One of 12 zinc-doped crystals is to be identified whose substitution energy comes to 1.1 eV, within 0.2 eV. The candidates are calculated in turn with PET-OMat-S in UPET. The following table lists the candidates together with their change in volume per atom, taken from earlier calculations.

| candidate | crystal structure | defect | change in volume (%) |
|---|---|---|---|
| FeCo | R-3m | Zn-doped, cell of 32 atoms | 0.294 |
| AlInO3 | R3c | Zn-doped, cell of 40 atoms | 2.796 |
| Cu2HgSiTe4 | I-42m | Zn-doped, cell of 40 atoms | −1.047 |
| CoNi3Si8 | C2/m | Zn-doped, cell of 36 atoms | 2.312 |
| CaLiSn | P-6m2 | Zn-doped, cell of 36 atoms | −0.718 |
| TaAlRu2 | P4/mmm | Zn-doped, cell of 32 atoms | 0.042 |
| Al3Ga3PN5 | P3m1 | Zn-doped, cell of 36 atoms | 0.915 |
| Ti2VPt | Heusler | Zn-doped, cell of 32 atoms | 0.092 |
| Co9S8 | Fm-3m | Zn-doped, cell of 34 atoms | 1.543 |
| GaAl3N4 | Pm | Zn-doped, cell of 32 atoms | 1.372 |
| Au3Pt | Cu3Au type | Zn-doped, cell of 32 atoms | −0.132 |
| AlIn3P4 | R3m | Zn-doped, cell of 32 atoms | −0.003 |

The selection relies on a trend found earlier for zinc-doped crystals: a larger change in volume per atom mostly accompanies a higher substitution energy. Zn-doped Ti2VPt is calculated first and gives 2.0 eV. Since the value is too high, the search moves to a smaller change in volume per atom and takes Zn-doped CaLiSn (−0.718 %), which yields 0.0 eV. A linear estimate from the last two results puts the target near a change in volume per atom of −0.272 %. The closest remaining candidate is Zn-doped Au3Pt, with −0.132 %, which yields −0.6 eV. Against the expected tendency, Zn-doped Au3Pt lies further from the target than the previous candidate. The change in volume per atom is thus not the only factor, and the search goes on. Since the value is too low, the search moves to a larger change in volume per atom and takes Zn-doped TaAlRu2 (0.042 %), which yields 1.0 eV. With this result the search among the crystals is complete, after four runs.